Among 14 crystals that contain selenium, we seek one with an effective hole mass of 0.747 mₑ within 0.030 mₑ. The effective hole mass is calculated for one candidate at a time with optB88-vdW in SIESTA. Prior to these calculations, all structures had been relaxed using PBE+D3(BJ).

The following table gives the band gap of the candidates, taken from previous calculations.

\begin{tabular}{lrr}
\hline
candidate & structure & band gap (eV) \\
\hline
Al4TeSeS2 & P3m1 & 0.5 \\
Ga4TeSeS2 & P3m1 & 0.3 \\
As2SeSI2 & Pmn2\_1 & 1.1 \\
GaInSe2 & R3m & 0.3 \\
MoSeS & P-6m2 & 0.7 \\
WSeS & P-3m1 & 0.8 \\
Cu2WSe2S2 & Cmm2 & 0.9 \\
Hf2SeS3 & P3m1 & 0.5 \\
Hf4Se5S3 & Cm & 0.4 \\
HfSnSe4 & P-3m1 & 0.3 \\
BiSbTeSe2 & R3m & 0.4 \\
W3MoTe4Se4 & Cm & 0.6 \\
In3Se2S & Cm & 0.4 \\
WSe2 & P6\_3/mmc & 0.9 \\
\hline
\end{tabular}

Within crystals that contain selenium, a larger band gap has mostly been found together with a larger effective hole mass in previous results, and this observation informs which candidate is examined next.

For the first candidate, In3Se2S, the calculation yields 0.151 mₑ. The value lies below the target. The next candidate, WSe2, has a larger band gap of 0.9 eV and gives 0.794 mₑ. With the result too high, WSeS is selected for its smaller band gap (0.8 eV). Its calculated value is 0.735 mₑ. This crystal is therefore the one sought, and the search ends after three runs.